# Selection from crystals of space group I-4m2 by maximum zone-centre phonon frequency without LO shift

A crystal with a maximum zone-centre phonon frequency without LO shift of 334.7 cm⁻¹, within 7.0 cm⁻¹, was sought among 10 crystals of space group I-4m2. The maximum zone-centre phonon frequency without LO shift was calculated for one candidate after another with LDA in SIESTA. For each candidate the volume per atom was known beforehand from earlier calculations, as shown in the following table.

```
candidate  volume per atom (Å³)
MgScS2I                    25.5
MgScSe2I                   28.0
Hg5SeS4                    25.5
Zn2CdTe3                   28.6
Cd3Te2Se                   31.2
MgZn2SeS2                  20.7
Mg5TeSe4                   27.0
AlGa2Sb3                   28.3
Mg3Te2Se                   30.5
MgScTe2I                   32.5
```

For crystals of space group I-4m2, a larger volume per atom has been found in earlier results to go mostly with a lower maximum zone-centre phonon frequency without LO shift. The choice was guided by this. For Mg3Te2Se, the first candidate, the maximum zone-centre phonon frequency without LO shift came out as 306.4 cm⁻¹. Too low, so the search moved to a smaller volume per atom, choosing Zn2CdTe3 at 28.6 Å³. It gave 203.3 cm⁻¹. The rule of thumb did not hold for Zn2CdTe3: its result lies further from the target. So more than the volume per atom counts, and further candidates were calculated. To bring the result up, MgZn2SeS2 was taken next, as its volume per atom of 20.7 Å³ is smaller. It gave 382.0 cm⁻¹. Too high a result was obtained, and the next candidate, MgScS2I, was picked for its larger volume per atom of 25.5 Å³. Its result is 397.7 cm⁻¹. The result for MgScS2I moved away from the target, against the rule of thumb, so the volume per atom is not all that counts. The search was continued. To bring the result down, AlGa2Sb3 was taken next, as its volume per atom of 28.3 Å³ is larger. It gave 336.4 cm⁻¹. The target of 334.7 cm⁻¹ is met within the tolerance, so this crystal is the one that was sought.